This search aimed to find, among 11 erbium-doped crystals, one whose substitution energy came within 0.090 eV of 0.973 eV. Each candidate was calculated in turn with PBEsol using the unnamed plane-wave code.

Before the search, the distance to the site's neighbours of every candidate was available from earlier work, and these values were tabulated as follows.

| candidate | crystal structure | defect | mean distance to neighbours (Å) |
|---|---|---|---|
| CaF2 | fluorite | Er-doped, cell of 24 atoms | 2.376 |
| LaAlO3 | R-3c | Er-doped, cell of 40 atoms | 2.635 |
| BaTiO3 | Amm2 | Er-doped, cell of 40 atoms | 2.128 |
| SiO2 | P3_221 | Er-doped, cell of 27 atoms | 2.043 |
| Al2O3 | C2/m | Er-doped, cell of 60 atoms | 2.038 |
| CdS | rock salt | Er-doped, cell of 32 atoms | 2.743 |
| ZnSnP2 | I-42d | Er-doped, cell of 32 atoms | 2.666 |
| La2O3 | P-3m1 | Er-doped, cell of 45 atoms | 2.416 |
| YB6 | Pm-3m | Er-doped, cell of 28 atoms | 2.996 |
| WSi2 | I4/mmm | Er-doped, cell of 27 atoms | 2.693 |
| HfO2 | P4_2/nmc | Er-doped, cell of 24 atoms | 2.219 |

Earlier results for erbium-doped crystals showed that those with a larger distance to the site's neighbours mostly had a lower substitution energy, and this guided the choice of candidates.

1. Starting with Er-doped Al2O3, the substitution energy was found to be 1.409 eV.
2. Since the result was too high, the next candidate was chosen with a larger distance to the site's neighbours. This was Er-doped BaTiO3 (2.128 Å), which gave 1.940 eV.
3. With Er-doped BaTiO3, the value moved further from the target, against expectation. This indicated that other factors besides the distance to the site's neighbours played a part, and the search continued. As the result lay above the target, Er-doped CaF2 was taken next for its larger distance to the site's neighbours of 2.376 Å, and it gave 0.933 eV.

With this result the crystal being looked for had been found, after three runs.